Finding a crystal with a target ionisation energy among films with (010) faces

In this example we have 12 films with (010) faces and want to find one whose ionisation energy is 4.88 eV, within 0.04 eV. The ionisation energy is calculated for one candidate at a time, using PBEsol in GPAW. Before these calculations, the crystal structures had already been relaxed with a different method, r2SCAN. The table below lists the band gap of all candidates, taken from calculations done earlier.

\begin{tabular}{lrrr}
\hline
candidate & crystal structure & film & band gap (eV) \\
\hline
Zn2BeTeS2(010) & Imm2 & 3.9 Å & 2.1 \\
Cd3SeS2(010) & Imm2 & 12.6 Å & 1.2 \\
BeCd4Te3Se2(010) & Cm & 6.5 Å & 1.7 \\
AlIn2As3(010) & Imm2 & 18.9 Å & 0.7 \\
PbSnS2(010) & Amm2 & 8.2 Å & 1.1 \\
B4PN3(010) & Cm & 6.8 Å & 1.1 \\
Al3Ga2P5(010) & Cm & 3.9 Å & 2.2 \\
Si3Sn(010) & Fmm2 & 4.8 Å, H-capped & 1.1 \\
HgP4(010) & P2\_1/c & 15.6 Å & 0.5 \\
PbSO3(010) & P2\_1/m & 8.0 Å & 2.3 \\
GaIn3P4(010) & Cm & 6.1 Å & 1.2 \\
Al2GaSb2As(010) & Imm2 & 12.7 Å & 0.5 \\
\hline
\end{tabular}

We can let earlier results guide the search. Among films with (010) faces, those with a larger band gap have mostly also shown a higher ionisation energy.

The first candidate is BeCd4Te3Se2(010), and the calculation gives an ionisation energy of 5.52 eV.

To bring the value down toward the target, we pick a crystal with a smaller band gap, namely HgP4(010) with 0.5 eV. It yields 4.88 eV.

This crystal therefore meets the target of 4.88 eV within the tolerance, and the search stops after two runs.